**Screening sheets that contain tellurium by electron affinity**

Among 8 sheets that contain tellurium, which one reaches an electron affinity of 3.658 eV, within 0.020 eV? Calculations with HSE03 in VASP go through them one at a time. The geometries come from an earlier relaxation with PBE+D3(BJ). From previous calculations, the band gap of every candidate is known. The table lists them.

```
candidate          form  band gap (eV)
Sb2Te3         3 layers           0.38
Bi3SbTe6       2 layers           0.70
MnBiSbTe4      2 layers           0.64
InTe       single layer           2.13
Bi2Te3         3 layers           0.66
BiSbTe3        2 layers           0.62
BiSb7Te12  single layer           0.98
MnBi2Te4   single layer           1.32
```

The choice is guided by a trend seen earlier for sheets that contain tellurium: those with a larger band gap tend to have a smaller electron affinity. For the first candidate, Bi2Te3, the calculated electron affinity is 4.429 eV. Above target. Next is InTe, chosen for its larger band gap (2.13 eV), and it gives 3.655 eV. This crystal fits the target, and the search ends here.